The aim of this search is to find which of 12 crystals that contain yttrium has a band gap of 1.9 eV, within 0.2 eV. The band gap is calculated for one candidate at a time with r2SCAN in GPAW. The geometries were not relaxed in the present calculations. They had been relaxed earlier with PBEsol. The table below gives the known mean atomic mass for every candidate.

\begin{tabular}{lr}
\hline
candidate & mean atomic mass (u) \\
\hline
YScGaN3 (Imm2) & 41 \\
KYS2 (R-3m) & 48 \\
Na3YCl6 (R-3) & 37 \\
YAlGaInO6 (R3) & 40 \\
YP (rock salt) & 60 \\
YScIn2N4 (Pmm2) & 52 \\
Y2ZnSe4 (spinel) & 80 \\
Na3CaYSe4 (P-43m) & 57 \\
YScS2 (P4/mmm) & 49 \\
YTaSiGeO8 (I-4) & 42 \\
YScTaNbO8 (P2) & 45 \\
YAlN2 (P3m1) & 36 \\
\hline
\end{tabular}

The choice among the candidates draws on earlier results for crystals that contain yttrium, in which those with a higher mean atomic mass mostly have a smaller band gap. The search started from Y2ZnSe4, for which the calculated band gap is 0.6 eV. As the value is too low, the search moved to a lower mean atomic mass, taking YP (60 u). The outcome was 0.0 eV. The result for YP did not follow the rule of thumb and moved away from the target. The mean atomic mass is therefore not the sole determinant, and the search continues. Because the result is too low, a candidate with a lower mean atomic mass followed, namely KYS2 with 48 u. The calculated value is 2.7 eV. From a linear estimate through the last two points, a mean atomic mass of about 52 u is expected to meet the target. YScIn2N4, with 52 u, lies closest, and it gave 1.9 eV. The result matches the target of 1.9 eV, so this is the crystal that was looked for.